Searching crystals that contain tin for a wanted maximum zone-centre phonon frequency without LO shift

We look for a maximum zone-centre phonon frequency without LO shift of 166.5 cm⁻¹, within 20.0 cm⁻¹, among 16 crystals that contain tin. The maximum zone-centre phonon frequency without LO shift is calculated with rVV10 in the unnamed code, one candidate at a time. Earlier calculations give the mean nearest-neighbour distance of each candidate. Here they are.

| candidate | structure | mean nearest-neighbour distance (Å) |
|---|---|---|
| CaSnO2 | P4mm | 2.24 |
| Sn3Se3S | P2_1/m | 2.73 |
| WSnS4 | P-6m2 | 2.54 |
| Sn4NClF4 | Cm | 2.20 |
| ZnSnO2 | P4mm | 2.09 |
| Sn2S3 | Pnma | 2.61 |
| SnPbTeC | R3m | 2.42 |
| CdSnS2 | P4/mmm | 2.85 |
| NbSnSe2S2 | P-3m1 | 2.63 |
| Ge3SnTe2Se2 | Pm | 2.74 |
| SnBiSbS4 | R3m | 2.82 |
| TiSnPb2O6 | P4mm | 2.07 |
| SnS | Pnma | 2.68 |
| SnF4 | C2/c | 2.08 |
| GeSnTeSe | R3m | 2.89 |
| NbSn2S6 | P-3m1 | 2.58 |

Earlier results give us a rule of thumb for crystals that contain tin. When the mean nearest-neighbour distance is larger, the maximum zone-centre phonon frequency without LO shift is mostly lower. This guides which candidate we try.

1. We begin with NbSnSe2S2 and get 336.0 cm⁻¹.
2. The result is too high. We move to a larger mean nearest-neighbour distance and take GeSnTeSe (2.89 Å). It gives 163.1 cm⁻¹.

That is close enough to 166.5 cm⁻¹. This crystal is the one we wanted.